Determination of the pressure that yields a prescribed mean nearest-neighbour distance in Cu3SbSe4 (R3m)

A sequence of runs with PET-MAD-S 1.6 in UPET is carried out to identify the pressure at which the mean nearest-neighbour distance of Cu3SbSe4 (R3m) equals 2.3647 Å within 0.0020 Å. The settings considered here are restricted to 0, 1.5, 3 and 4.5 GPa.

At 0 GPa, a value of 2.4096 Å is obtained. It is known that pressure usually brings the atoms closer together. With the current value too high, the calculation was therefore repeated at 1.5 GPa, which yielded 2.3925 Å. From a straight line through the two most recent results, the target is expected at about 3.9 GPa. The run is made at 4.5 GPa, the nearest available setting, and gives 2.3639 Å. This lies within the tolerance, and the search was concluded after three runs.